There are 9 films that contain germanium to choose from, and the goal is a work function of 4.682 eV within 0.060 eV. Candidates are calculated in turn with r2SCAN in the unnamed code. The table lists the mean nearest-neighbour distance for each candidate, as obtained in earlier calculations.

| candidate | crystal structure | film | mean nearest-neighbour distance (Å) |
|---|---|---|---|
| CoNiSi3Ge(11-20) | – | 8 Å, Co at the surface | 2.32 |
| YPt2Ge2(110) | P4/nmm | 8.4 Å | 2.57 |
| NiPdGe2(100) | Pmn2_1 | 5.3 Å | 2.36 |
| Hf2Ti2Si6GeSn(100) | – | 9 Å, Sn at the surface | 2.56 |
| ScAgGe(10-10) | P-62m | 15.7 Å | 2.69 |
| CaNiGe(100) | P4/nmm | 10.3 Å | 2.52 |
| Ni2SiGe(100) | P2_1 | 18.2 Å | 2.34 |
| Ru2SiGe(100) | P2_1 | 9.6 Å | 2.43 |
| BaIrGe(100) | P4/nmm | 10.5 Å | 2.67 |

Earlier results for films that contain germanium show that those with a larger mean nearest-neighbour distance mostly have a smaller work function. That guides the choice of the next candidate. First up is BaIrGe(100). Its work function comes out at 2.500 eV. Too low. The next candidate is CoNiSi3Ge(11-20), whose mean nearest-neighbour distance is smaller at 2.32 Å, and it gives 5.021 eV. Drawing a straight line through the last two results gives a mean nearest-neighbour distance of roughly 2.37 Å. The closest remaining match is NiPdGe2(100) at 2.36 Å, with a result of 4.450 eV. From the last two results, the linear estimate is a mean nearest-neighbour distance of about 2.34 Å. Among those left, Ni2SiGe(100) is nearest with 2.34 Å. It gives 4.661 eV. That matches the target within the tolerance, so the search stops with this crystal.